At what biaxial strain in the (001) plane does SiGe7 (C2/m) get a mean nearest-neighbour distance of 2.3966 Å, within 0.0009 Å? Calculations with LDA in CP2K 2026.2 answer that. Runs were only possible at -0.5, 0, +0.5 and +1 %, so the answer is limited to those points.

First try: 0 %, which gives 2.3906 Å.

Here the physics helps: stretching a crystal usually moves its atoms apart. With the current value too low, the search moves to +0.5 %, giving 2.3964 Å. With that, the target is met within tolerance and no further runs are needed.